Calculations with HSE06 in VASP serve to determine the share of Bi replaced by Sb at which Bi3As5Te6 (Pm) reaches a formation energy of −0.0014 eV/atom, within 0.0030 eV/atom. Calculations can be carried out only at the following settings: 0, 33.3, 66.7 and 100 %.

The first run, at 0 %, gives −0.0171 eV/atom. Because the opening run used the extreme setting and fell short of the target, the remaining options all lie on one side of it. Next in line is 33.3 %, with a result of −0.0114 eV/atom. A straight line through the last two runs reaches the target at about 92 %. The nearest available setting is 100 %, which gives 0.0059 eV/atom. From a linear estimate through the last two runs, the target lies near 72 %. The run at 66.7 %, the closest available, gives 0.0047 eV/atom. No setting meets the tolerance. The target of −0.0014 eV/atom lies between the results for 33.3 % and 66.7 %, which are neighbouring settings, but neither result is close enough. The closest is 66.7 %, with 0.0047 eV/atom. A straight line between the two results reaches the target at about 54 %.

Listed in the following table are all runs, in the order they were made.

\begin{tabular}{lr}
\hline
share replaced (\%) & formation energy (eV/atom) \\
\hline
0 & -0.0171 \\
33.3 & -0.0114 \\
100 & 0.0059 \\
66.7 & 0.0047 \\
\hline
\end{tabular}